The question now is at which biaxial strain in the (001) plane the density of states near the Fermi level of NiSb2 (Pnnm) reaches 0.43 states/eV per atom, to within 0.01 states/eV per atom. I answer it with SCAN calculations in VASP. The crystal structures had been relaxed beforehand with a different method, PBE. Runs are possible at -2.4, -1.2, 0, +1.2 and +2.4 %, and at no other settings.

My first calculation is at 0 %. It gives 0.41 states/eV per atom. So far the result is too low, but one point alone does not show the direction. At -1.2 % I obtain 0.40 states/eV per atom.

The linear estimate from the last two runs is about +2.4 %. The nearest setting I can use is +2.4 %, and there I obtain 0.46 states/eV per atom. The target lies between the results at 0 % and +2.4 %, so I try +1.2 %, which lies between the two. It gives 0.43 states/eV per atom. The result lies within the tolerance of the target, so I am done after four runs.